This part asks at which share of Al replaced by In the mean nearest-neighbour distance of AlSb (zinc blende) comes to 2.69 Å, with a tolerance of 0.01 Å. To answer this, calculations were run with PBEsol in Quantum ESPRESSO. Calculations can only be carried out at the following settings: 0, 25, 50, 75 and 100 %.

At 75 %, the first calculation gives 2.73 Å. Because the result is too high and the direction is not yet known, a second run is made at 25 %. This gives 2.69 Å. With this value inside the tolerance, the search is finished.